Calculations with r2SCAN in the unnamed code were used to find the pressure at which the electronic permittivity of Ga2S3 (Cc) came to 5.64, to within 0.03. Runs were available for 0, 2, 4 and 8 GPa, and only for these.

The first run, at 0 GPa, gave 5.46. The value from the first run was too low. That run had used an extreme setting, so all remaining settings lay on one side of it, and 4 GPa came next, giving 5.81. A straight line through the last two runs reached the target at about 2.1 GPa. The nearest available setting was 2 GPa, which gave 5.64. This lay close enough to 5.64, and the search was ended after three runs.